### The density of crystals that contain oxygen and the search for a set value

We have 13 crystals that contain oxygen. We want one whose density is 5.86 g/cm³, give or take 0.10 g/cm³. The density comes from PBEsol calculations in the unnamed code, one crystal after another. The mean atomic mass is already known for each candidate. The table lists it.

```
candidate	structure	mean atomic mass (u)
Li4TaV2BiO12	R3	36
Si3SnO8	P-4m2	28
Sc2SiSnO7	Cm	32
LaLuAl2O6	P-3m1	46
MgZrTa2O8	P2	50
CaSeO4	I4_1/a	31
YAlSi2O7	C2	26
TiTa2NbO8	Cmmm	53
CrW3O12	Pmm2	50
MgZnCd2O4	P3m1	47
Zn4SiGeO8	I-4	35
MgBiSbO6	P4_2nm	50
Zn5CdTe5O	P3m1	91
```

In crystals that contain oxygen, mean atomic mass and density mostly rise together: a higher mean atomic mass goes with a higher density. Earlier results show this, and we use it here.

The search begins with Sc2SiSnO7, which gives 4.11 g/cm³.

Below the target. Next candidate: MgZrTa2O8, with a higher mean atomic mass of 50 u. Result: 7.24 g/cm³.

A straight line through the last two results reaches the target at a mean atomic mass near 42 u. The closest candidate still left is LaLuAl2O6 (46 u), which gives 6.27 g/cm³.

The result is above the target. Next: a crystal with a lower mean atomic mass, namely Li4TaV2BiO12 (36 u). Result: 5.84 g/cm³.

So the search ends with this crystal, close enough to 5.86 g/cm³.